Using VASP with r2SCAN+rVV10, I searched for the pressure at which the volume per atom of TiAu (CsCl type) comes to 16.9 Å³, within 0.1 Å³. For this check, the available settings are 0, 2.5, 5 and 7.5 GPa, so the answer has to come from one of those.

Run 1 at 7.5 GPa comes out at 16.4 Å³.

Pressure lowers the volume per atom. Given that the value is too low, 2.5 GPa is the sensible next setting, and it gives 16.9 Å³. That is within the tolerance, so the search stops here.